For InF3 (ReO3 type), the maximum zone-centre phonon frequency without LO shift is to be brought to 607.4 cm⁻¹, within 7.0 cm⁻¹, by varying the biaxial strain in the (110) plane. Calculations with MACE-MPA-0+D3(BJ) in MACE 0.3.16 supply the values. Results can be obtained at -3, -2, -1 and 0 %, but not at intermediate settings.

Starting at 0 %, the calculation returns 520.8 cm⁻¹.

A value too low at the extreme setting leaves settings on one side only. Of these, -1 % comes next. Its result is 553.9 cm⁻¹.

The last two runs, joined by a straight line, meet the target near -2.6 %. Of the available settings, -3 % is closest. It gives 625.6 cm⁻¹.

With the target between the values at -3 % and -1 %, the search moves to -2 %, which gives 588.8 cm⁻¹.

The results for -3 % and -2 %, two neighbouring settings, enclose the target of 607.4 cm⁻¹, yet neither is within the tolerance. No setting is found. The best available is -3 %, with 625.6 cm⁻¹. Linear interpolation between the two suggests about -2.5 %.

For reference, the runs are tabulated below in the sequence in which they were carried out.

| strain (%) | max. phonon at Γ, no LO shift (cm⁻¹) |
|---|---|
| 0 | 520.8 |
| -1 | 553.9 |
| -3 | 625.6 |
| -2 | 588.8 |